At which share of In replaced by Al does the volume per atom of In2BiSb (P4mm) come to 26.757 Å³, within 0.050 Å³? Calculations with PBE+D3(BJ), run in GPAW 26.7.0, are used to settle this. Runs are possible only at the following settings: 0, 25, 50, 75 and 100 %.

The initial run is made at 100 % and returns 26.574 Å³. With the starting setting at the edge of what is available and its result below the target, the search can only proceed in one direction. It moves to 50 %, where the calculation returns 26.873 Å³. A linear estimate based on the last two runs gives about 69 %, and the run at the nearest available setting, 75 %, results in 26.756 Å³. Since the result falls inside the tolerance, the search is complete after three runs.

Taken together, the runs described in this section are summarised below in the order in which they were made.

```json
[
  {"share replaced (%)": 100, "volume per atom (Å³)": 26.574},
  {"share replaced (%)": 50, "volume per atom (Å³)": 26.873},
  {"share replaced (%)": 75, "volume per atom (Å³)": 26.756}
]
```